Searching crystals that contain gallium for a target band gap

To find a crystal among 10 crystals that contain gallium with a band gap of 4.1 eV to within 0.2 eV, sequential mBJ calculations were carried out in VASP 6.6.1. All calculations used structures previously relaxed with LDA. For all candidates, the mean atomic mass was available beforehand and is listed below.

| candidate | structure | mean atomic mass (u) |
|---|---|---|
| Zn2AlGa2InO8 | Pm | 39 |
| Ba2ScGaO4F2 | I4/mmm | 49 |
| ScGa2InO6 | R3 | 40 |
| GaIn3N4 | Cm | 59 |
| GaIn2N3 | P3m1 | 57 |
| Lu2ScGaO6 | P-6m2 | 56 |
| LiGaO2 | Pna2_1 | 27 |
| LiGaO2 | R-3m | 27 |
| Zn2Al3GaO8 | Cm | 29 |
| AlGa3Sb4 | Pmm2 | 90 |

For crystals that contain gallium, earlier results indicated that the band gap was mostly smaller when the mean atomic mass was higher. The choice of candidates followed this trend.

First, 1.2 eV was obtained for GaIn3N4. This result was too low, so a crystal with a lower mean atomic mass was taken next: Zn2Al3GaO8, with 29 u, gave 4.0 eV. This crystal was accordingly the one sought, and no further candidates were examined after two runs.